The question is which of 10 crystals of space group I-42d reaches a maximum zone-centre phonon frequency without LO shift of 383.9 cm⁻¹, with a tolerance of 20.0 cm⁻¹. Candidates are calculated individually with PET-OMAD-S+D3(BJ) in UPET. Earlier calculations provide the volume per atom of all candidates. They are collected in the table below.

| candidate | volume per atom (Å³) |
|---|---|
| InAuTe2 | 31.68 |
| MgGeN2 | 11.54 |
| Zr2SiN4 | 12.20 |
| Hf2SiN4 | 11.90 |
| CdSiAs2 | 23.00 |
| BeSnAs2 | 21.17 |
| ZnGeP2 | 19.14 |
| MgSiN2 | 10.42 |
| MgSnN2 | 13.65 |
| ZnGeAs2 | 21.72 |

The candidates are crystals of space group I-42d. For such crystals of space group I-42d, earlier results link a larger volume per atom with a lower maximum zone-centre phonon frequency without LO shift in most cases. The choice relies on this link.

1. Starting with BeSnAs2, the result is 560.3 cm⁻¹.
2. To bring the value down, CdSiAs2 is calculated next, with a larger volume per atom of 23.00 Å³. It yields 394.0 cm⁻¹.

This crystal is the one that was looked for, and the search ends here.